The aim is to find which of 9 crystals that contain strontium has a maximum zone-centre phonon frequency without LO shift of 171.6 cm⁻¹, within 9.0 cm⁻¹, calculating one candidate at a time with PET-OMAD-S in UPET 0.3.1. Below, each candidate is listed with its known mean atomic mass.

```
candidate  structure  mean atomic mass (u)
Sr2RuH6        Fm-3m                  31.4
SrMg2Si2       P-3m1                  38.5
SrMg2       P6_3/mmc                  45.4
SrCuP       P6_3/mmc                  60.7
SrSiP             R3                  48.9
SrCa3S         Pm-3m                  48.0
SrMg       CsCl type                  56.0
BaSrHgBi2       P3m1                 168.7
SrCu2Se2      I4/mmm                  74.5
```

Guiding the choice is a rule from earlier results for crystals that contain strontium: as mean atomic mass rises, maximum zone-centre phonon frequency without LO shift mostly falls. A first calculation on Sr2RuH6 yields 1770.6 cm⁻¹. Since the result is too high, BaSrHgBi2 is chosen next for its higher mean atomic mass of 168.7 u, and it gives 120.0 cm⁻¹. Since the result is too low, SrCu2Se2 is chosen next for its lower mean atomic mass of 74.5 u, and it gives 179.7 cm⁻¹. Being within the tolerance, this crystal concludes the search.